Using PBEsol in Quantum ESPRESSO, candidates from 15 crystals of space group R3m that contain phosphorus are calculated one after another to find a minimum direct gap of 0.88 eV, within 0.06 eV.

The table below lists the volume per atom for each candidate, taken from earlier calculations.

| candidate | volume per atom (Å³) |
|---|---|
| Al7Sb2As2P3 | 23.431 |
| Al3GaAs2P2 | 21.570 |
| Al3Ga4As6P | 22.424 |
| In5AsP4 | 25.885 |
| Al3B2AsP4 | 17.220 |
| AlPN2 | 10.313 |
| Al7As6P | 22.531 |
| ZnAlPS | 19.784 |
| AlSiP | 20.385 |
| AlTlP2 | 23.470 |
| B5As2P3 | 12.377 |
| Al4As3P | 22.256 |
| Ga7As6P | 22.312 |
| Al4InP5 | 21.348 |
| AlGa3As3P | 22.072 |

In earlier results for crystals of space group R3m that contain phosphorus, the minimum direct gap is mostly smaller where the volume per atom is larger. This is used to choose the next candidate. A first calculation, for Al3Ga4As6P, yields a minimum direct gap of 0.76 eV. This is too low, so a crystal with a smaller volume per atom is next: Al3GaAs2P2, with 21.570 Å³. It gives 1.58 eV. The value lies above the target, so the search turns to a larger volume per atom and takes Ga7As6P, at 22.312 Å³. This gives 0.55 eV. The value lies below the target, so the search turns to a smaller volume per atom and takes AlGa3As3P, at 22.072 Å³. This gives 0.91 eV. That value lies close enough to 0.88 eV, and this crystal ends the search after four runs.